**Strain along [1-100] under uniaxial stress required for a target transverse strain in SiC (P3m1)**

For SiC (P3m1), the strain along [1-100] under uniaxial stress giving a transverse strain of −0.529 %, within 0.050 %, was sought. The runs used Vashishta in LAMMPS. Runs were available for -2, -1, +1 and +2 %, and only for these.

The first run, at −1 %, gave 0.263 %. It is known that a crystal that is stretched in one direction usually shrinks across it. With the value too high, +1 % was chosen next and gave −0.259 %. Taking a straight line through the previous two runs, the target lay at about +2.0 %. +2 % was the nearest setting available and gave −0.506 %. This was within the tolerance, and the search ended after three runs.

Every run mentioned above appears in the table that follows, ordered as it was carried out.

| strain (%) | transverse strain (%) |
|---|---|
| −1 | 0.263 |
| 1 | −0.259 |
| 2 | −0.506 |